Which of 9 crystals of space group P6_3/mmc has a band gap of 0.695 eV, within 0.100 eV? To answer this, r2SCAN calculations in GPAW 26.7.0 were run for one candidate at a time. Structure relaxation had been done earlier with PBEsol. The mean atomic mass of each candidate was already known and is listed below.

```
candidate  mean atomic mass (u)
SiO2                       20.0
SnO2                       50.2
Al                         27.0
Na3As                      36.0
GaInO3                     46.5
Ba3ReH7                    55.0
Pd                        106.4
GeO2                       34.9
LaCrGe3                    81.8
```

Earlier data on crystals of space group P6_3/mmc linked a higher mean atomic mass with a smaller band gap in most cases. This relation, limited to crystals of space group P6_3/mmc, directed the search.

For SiO2, the first candidate, the result was 6.056 eV.

Above target, so the search moved to a higher mean atomic mass: LaCrGe3 (81.8 u) gave 0.000 eV.

The result lay below the target. The next candidate, Ba3ReH7, had a lower mean atomic mass (55.0 u) and gave 0.419 eV.

From the last two points, a straight line gave about 37.3 u for the mean atomic mass at the target. Na3As, with 36.0 u, was nearest among those left and gave 0.685 eV.

This crystal met the target, so the search stopped here.